## Selecting one of the crystals of four elements by its band gap

The question here is which of 10 crystals of four elements has a band gap of 2.089 eV, to within 0.080 eV. I calculated the band gap of the candidates one after another with WC, using ABINIT 10.8.3. The crystal structures were relaxed beforehand with r2SCAN.

The candidates and their known mean atomic masses are shown in the table below.

```
candidate,structure,mean atomic mass (u)
K2InBO4,F-43m,33.48
Y3Sc2AlN6,P2/m,38.97
Al4NiPt2Ru,Cmmm,82.23
Al4NiPt2Ir,Cmmm,93.63
ZrHfTiN3,P3m1,59.93
AlCuSeS,Pmm2,50.39
TaNbVC3,P3m1,60.14
Sr2ZrSnO6,Fm-3m,48.12
YSc2InN4,I-4m2,43.71
ZnCdSeS,Pmm2,72.21
```

Earlier results for crystals of four elements show that those with a higher mean atomic mass mostly have a smaller band gap. I used this trend to guide the choice of candidates.

The first candidate was ZnCdSeS, for which I obtained a band gap of 0.799 eV. The value falls short of the target. I therefore chose a candidate with a lower mean atomic mass, namely AlCuSeS (50.39 u), and obtained 0.970 eV. With the result too low, I selected K2InBO4, which has a lower mean atomic mass of 33.48 u. It yielded 2.070 eV. This crystal is therefore the one I was looking for.